## Shear strain between [100] and [001] and the minimum direct gap of Al4SeC2S (I-4)

Target: a minimum direct gap of 1.247 eV for Al4SeC2S (I-4), within 0.020 eV. Variable: shear strain between [100] and [001]. Method: LDA in Quantum ESPRESSO. The geometries come from an earlier relaxation with r2SCAN. Only the following settings are available: 0, +1.8, +3.6 and +5.4 %.

At +3.6 %, the first run gives 1.295 eV. A second run is needed to find the direction, since the value is too high. At 0 % it gives 1.393 eV.

The last two runs define a straight line. It hits the target near +5.4 %. The run at +5.4 %, the nearest setting, gives 1.217 eV. Neighbouring settings +3.6 % and +5.4 % bracket the target 1.247 eV. Both results miss the tolerance. So no available setting works. The nearest result belongs to +5.4 %: 1.217 eV. Interpolating linearly gives about +4.7 %.